Which of 12 crystals that contain bismuth has a formation energy of 0.23 eV/atom, within 0.05 eV/atom? Calculations with PBE in VASP are run for one candidate at a time. For each candidate the mean atomic mass is known in advance, as listed below.

```
candidate             mean atomic mass (u)
Li3Bi (P6_3/mmc)                      57.4
NaBiSe2 (R-3m)                        97.5
VCrPd3Bi4 (P6_3/mmc)                 139.8
AuBiTeSe (R3m)                       153.1
HfV4Bi9 (P4/n)                       161.6
Mn3Ni3BiP2 (P-6)                      68.0
SrCa2CrBi3 (Cmce)                    121.0
K4FeBi2 (C222_1)                      90.0
PdBi (R-3m)                          157.7
ScPb2BiO6 (Imm2)                      76.4
CrBiO4 (Cmcm)                         54.2
SnBi2Te2S2 (I-4m2)                   122.3
```

The choice among candidates rests on a trend seen earlier for crystals that contain bismuth. There, a higher formation energy mostly accompanies a higher mean atomic mass.

For the first candidate, Li3Bi, the formation energy is -0.54 eV/atom. Since the result is too low, a candidate with a higher mean atomic mass is chosen. SrCa2CrBi3 has a mean atomic mass of 121.0 u and gives -0.47 eV/atom. This result is too low. A crystal with a higher mean atomic mass is taken next. This is PdBi, with a mean atomic mass of 157.7 u, and it gives -0.14 eV/atom. The result is below the target. Moving to a higher mean atomic mass leads to HfV4Bi9, whose mean atomic mass is 161.6 u. The calculation gives 0.23 eV/atom. It meets the target of 0.23 eV/atom within the tolerance. The search ends after four runs.